# Finding a crystal with a chosen density among crystals of space group P4mm that contain oxygen

We have 10 crystals of space group P4mm that contain oxygen and want the one whose density is 7.80 g/cm³, give or take 0.10 g/cm³. Each candidate is calculated separately with MACE-MPA-0 in MACE 0.3.16. The mean atomic mass of each candidate, known in advance, is listed here.

```
candidate   mean atomic mass (u)
FeIrBi2O6                     76
ZrNbPb2O6                     69
BaSrZrHfO6                    59
CuBiO2                        76
TaNbP2O10                     35
CdCu2SnO4                     53
SrHfO3                        63
CaTi2PbO6                     44
Zr2Ge2TeO                     79
FeBiSO2                       66
```

A rule of thumb from earlier work on crystals of space group P4mm that contain oxygen: where the mean atomic mass is higher, the density is mostly higher. This guides the choice here.

1. The first candidate is CdCu2SnO4, and its density comes out at 5.68 g/cm³.
2. The result is below the target, so I moved to a crystal with a higher mean atomic mass, namely FeIrBi2O6 (76 u). That gives 9.11 g/cm³.
3. Fitting a straight line to the last two results gives a mean atomic mass of about 67 u. The remaining candidate closest to that is FeBiSO2 (66 u), and it comes out at 6.51 g/cm³.
4. A linear estimate from the last two results suggests a mean atomic mass of about 71 u. Among those left, ZrNbPb2O6 is closest with 69 u. Its result is 7.86 g/cm³.

So this crystal is the one, found after four runs.